Goal: a mean nearest-neighbour distance of 2.90 Å, with a tolerance of 0.04 Å. Candidates: 15 crystals of three elements. Method: PBE in VASP 6.6.1, one crystal per run.

For all candidates, the mean atomic mass is available beforehand:

| candidate | structure | mean atomic mass (u) |
|---|---|---|
| Ge2SnS3 | Cm | 60.0 |
| Pd3IrSi4 | P4mm | 78.0 |
| LiIn2Pd | Heusler | 85.8 |
| CaMgF4 | Cmmm | 23.4 |
| CrWP4 | Cm | 60.0 |
| NbNiCu2 | F-43m | 69.7 |
| Al2CO | Ima2 | 20.5 |
| Li2HfF6 | P-31m | 34.0 |
| Hg3SiO5 | P4/nmm | 78.9 |
| Al3SbAs2 | Imm2 | 58.8 |
| In2NiSn | Heusler | 101.8 |
| TiAlAs2 | P-4m2 | 56.2 |
| Zr2FeB2 | P4/mbm | 52.0 |
| MnCdS2 | R3m | 57.9 |
| AgSe3N | R3c | 71.8 |

The choice rests on earlier results for crystals of three elements. There, the mean nearest-neighbour distance is mostly larger where the mean atomic mass is higher. First up: Pd3IrSi4. Result: 2.46 Å. Too low. A crystal with a higher mean atomic mass comes next: In2NiSn, at 101.8 u. It gives 3.06 Å. The last two points suggest, on a straight line, a mean atomic mass of about 95.5 u. With 85.8 u, LiIn2Pd is the closest remaining choice, giving 2.88 Å. Done in three runs: this crystal is the one that was looked for.